Selecting from crystals that contain nitrogen by band gap

Task: find which of 11 crystals that contain nitrogen had a band gap of 0.728 eV, within 0.100 eV. The band gap was calculated with HSE03 in the unnamed code, one candidate at a time. Before these runs, the structures had been relaxed using LDA. Known beforehand, the mean atomic mass of each candidate is listed below.

| candidate | mean atomic mass (u) |
|---|---|
| Ga2BiN3 (P3m1) | 65.1 |
| MgSiN2 (R3m) | 20.1 |
| Y3GaInN5 (R3m) | 52.1 |
| MgGeN2 (R3m) | 31.2 |
| GaAlN2 (P-4m2) | 31.2 |
| Sc3GaInN5 (R3m) | 38.9 |
| Ga2InN3 (P3m1) | 49.4 |
| AlGa2N3 (P6_3mc) | 34.7 |
| Lu3GaInN5 (R3m) | 77.9 |
| Al3GaInN5 (R3m) | 33.6 |
| ScGa2N3 (P3m1) | 37.7 |

Earlier results for crystals that contain nitrogen showed that those with a higher mean atomic mass mostly had a smaller band gap. This guided the choice of candidates.

Run 1 was on Al3GaInN5. The band gap came to 3.745 eV.

Above target, so the search went to Ga2BiN3, whose mean atomic mass of 65.1 u is higher. Result: 0.192 eV.

Below target, so the search went to Y3GaInN5, whose mean atomic mass of 52.1 u is lower. Result: 2.089 eV.

Stopped the search after three runs. The results and the search rule placed the mean atomic mass of the wanted crystal between 52.1 u and 65.1 u. No remaining candidate had a mean atomic mass in that range. The closest was Ga2BiN3, with 0.192 eV.